### A target ionisation energy among films with (110) faces that contain bromine

Calculations with PBE in VASP 6.6.1 are made, candidate by candidate, to find which of 11 films with (110) faces that contain bromine reaches an ionisation energy of 5.763 eV within 0.050 eV. Listed below is the mean nearest-neighbour distance of every candidate, as known from earlier calculations.

```
candidate         crystal structure                     film  mean nearest-neighbour distance (Å)
Cs2SnI4Br2(110)                Imm2                   20.6 Å                                3.068
Na2BrF(110)                  P4/mmm                    8.4 Å                                2.528
Cs2PtBr6(110)                     –   8 Å, Br at the surface                                2.774
NaBr(110)                 rock salt                    4.3 Å                                2.812
Cs2PtI2Br4(110)                   –    8 Å, I at the surface                                2.824
Li2BrCl(110)                 P4/mmm                    5.3 Å                                2.504
Rb2BrCl(110)                 P4/mmm                   14.5 Å                                3.471
Cs2PtBr4F2(110)                   –    8 Å, F at the surface                                2.521
K2BrCl(110)                  P4/mmm                   13.1 Å                                3.221
Cs2PtBr4Cl2(110)                  –   8 Å, Cl at the surface                                2.709
SrCa2Br2F4(110)                   –  10 Å, Br at the surface                                2.518
```

The choice is guided by earlier results for films with (110) faces that contain bromine, in which a larger mean nearest-neighbour distance mostly came with a lower ionisation energy.

For Cs2PtBr6(110), the first candidate, an ionisation energy of 6.362 eV is obtained. With the result too high, Cs2SnI4Br2(110) is calculated next, as its mean nearest-neighbour distance of 3.068 Å is larger. The value obtained is 5.776 eV. This result is close enough to 5.763 eV, and the crystal is taken as the one sought. In total, two runs were made.